Target: minimum direct gap of 0.834 eV (tolerance 0.100 eV). Candidates: 14 crystals of space group Cm. Method: PBEsol, GPAW, one candidate per run. The candidates and their known mean atomic mass:

| candidate | mean atomic mass (u) |
|---|---|
| AlGa3Sb4 | 90.4 |
| HfGeSn2As4 | 98.5 |
| Al5GaSb6 | 77.9 |
| MgTi2ZnO6 | 28.1 |
| YInN2 | 57.9 |
| Ge3Sn2Te3S2 | 90.2 |
| Ge4TeSeS2 | 70.2 |
| AlGaB2N4 | 21.8 |
| Mg2ZnHgSe4 | 78.8 |
| Si3Ge3Sn2 | 67.4 |
| ScAlN2 | 25.0 |
| Li2HgSiTeSe3 | 75.9 |
| Na2MgSnSe3S | 57.2 |
| Al3InCd2O8 | 39.2 |

Trend used for selection, valid for crystals of space group Cm: a higher mean atomic mass usually goes with a smaller minimum direct gap, according to earlier results.

1. For Li2HgSiTeSe3, the first candidate, the calculation gives 1.075 eV.
2. Too high. Next candidate with a higher mean atomic mass: Al5GaSb6 (77.9 u), result 0.865 eV.

Search complete: this crystal meets 0.834 eV.